Using CP2K with PBEsol, we search for the pressure that gives Ru (hcp) a Fermi velocity of 7.119 ×10⁵ m/s, accepting any result within 0.006 ×10⁵ m/s of this value. The setup permits computations at 0, 1.5, 3 and 4.5 GPa, and no further settings are included in the series.

A first calculation at 0 GPa gives a value of 7.081 ×10⁵ m/s. With the first run placed at the outermost setting and its result below the target, every remaining candidate lies on one side. The next step is 3 GPa, and it gives 7.158 ×10⁵ m/s. Fitting a straight line to the last two results suggests a setting of about 1.5 GPa. The run at 1.5 GPa, which is closest to this estimate, gives 7.120 ×10⁵ m/s. With this value inside the tolerance, the search is complete after three runs.